Finding a suitable minimum direct gap among crystals that contain germanium

The aim is to find, among 11 crystals that contain germanium, a crystal whose minimum direct gap is 1.42 eV to within 0.10 eV. Candidates were calculated one after another using PBE in GPAW 26.7.0. For each candidate, the formation energy has already been calculated. These values are collected below.

```
candidate       structure  formation energy (eV/atom)
GeSeS          I2_12_12_1                     −0.2922
Cd4SiGeSn2O12         R-3                     −1.4630
SiGeO4               Imm2                     −2.0600
Ge3TeS2             P-3m1                     −0.1477
Hf2SiGeO8            Cmmm                     −2.6351
Si3Ge2Sn             Imm2                      0.0838
Zn2WGeO6               R3                     −1.5666
HfZn2GeO6              R3                     −2.0232
Ge2TeSe              R-3m                     −0.1412
Zr2HfGeO8           P-4m2                     −2.8272
MgZnGeO3             P3m1                     −1.5236
```

The selection is guided by earlier results for crystals that contain germanium: in these, a higher formation energy mostly goes with a smaller minimum direct gap. The search begins with Zn2WGeO6, which gives 2.00 eV. The value lies above the target. Cd4SiGeSn2O12, whose formation energy is higher at −1.4630 eV/atom, is therefore calculated next and gives 0.90 eV. The value lies below the target. MgZnGeO3, whose formation energy is lower at −1.5236 eV/atom, is therefore calculated next and gives 1.16 eV. With three runs completed, the search is closed without a result. The wanted crystal is expected to have a formation energy somewhere between −1.5666 eV/atom and −1.5236 eV/atom, according to the results and the rule followed throughout, and no untried candidate meets this condition. The closest value was 1.16 eV, found for MgZnGeO3.